Goal: find the thickness of a film with (11-20) faces at which the mean nearest-neighbour distance of MgZn3SeS3 (R3m) reaches 2.313 Å, within 0.002 Å. Calculations with PET-OMAD-S in UPET 0.3.1 answer this. We can run at 3.9, 5.9, 7.9 and 9.9 Å, nothing in between.

The first run, at 3.9 Å, gives 2.274 Å. Result too low at the extreme setting used first. Only one side is left to try, starting with 7.9 Å: 2.303 Å. The last step went the right way but not far enough, so the next run is at 9.9 Å, further on. It gives 2.314 Å. Target reached within the tolerance after three runs, so no further runs are needed.